Tuning the mean nearest-neighbour distance of ZnBeTe2 (R3m) through the share of Te replaced by Se

Which share of Te replaced by Se gives ZnBeTe2 (R3m) a mean nearest-neighbour distance of 2.2869 Å? A result within 0.0100 Å counts as a hit. Runs are made with HSE06 in the unnamed code. The calculations can be done only at 0, 33.3, 50, 83.3 and 100 %.

We begin with 33.3 %. This gives 2.3852 Å. Too high so far. A single run cannot show the direction. We therefore try 50 %, which gives 2.3703 Å. The last change helped, but not enough. We go on to 83.3 %, which gives 2.3185 Å. The result moved toward the target and stopped short. The next setting is 100 %, further on. It yields 2.2888 Å. The tolerance is met. The search took four runs in total.

The following table summarizes each run from the steps above. Rows appear in the order of the calculations.

```
share replaced (%)  mean nearest-neighbour distance (Å)
33.3                                             2.3852
50                                               2.3703
83.3                                             2.3185
100                                              2.2888
```